Question: at which pressure does the lattice parameter c of LaCu2 (P6/mmm) reach 3.690 Å, within 0.008 Å? Calculations with PBEsol in Quantum ESPRESSO 7.5 answer it. Runs are possible only at 0, 1.5, 3, 4.5 and 6 GPa.

At 0 GPa, the first result is 3.746 Å. The current result is too high. It is known that pressure usually shortens the lattice parameters. This points to 3 GPa, which gives 3.655 Å.

The linear estimate from the last two runs is about 1.8 GPa. We run at 1.5 GPa, the closest available setting, and get 3.694 Å. With this result inside the tolerance, the search ends. It takes three runs in all.